# BaSi2 (CdI2 type): minimum optical phonon frequency against strain along [0001] under uniaxial stress

For BaSi2 (CdI2 type), the minimum optical phonon frequency depends on the strain along [0001] under uniaxial stress. Using HSE06 in the unnamed plane-wave code, we search for the strain along [0001] under uniaxial stress that gives 133.0 cm⁻¹, within 0.7 cm⁻¹. Consider only -2.4, -1.2, 0, +1.2 and +2.4 %, since runs at any other setting are not possible here.

The first run, at 0 %, gives 139.9 cm⁻¹.
Too high. To learn which way to move, a second run follows at -2.4 %, giving 147.4 cm⁻¹.
A linear estimate based on the last two runs gives about +2.2 %. At +2.4 %, the nearest available setting, the result is 132.5 cm⁻¹.
Since this agrees with the target 133.0 cm⁻¹ within the tolerance, the search stops here.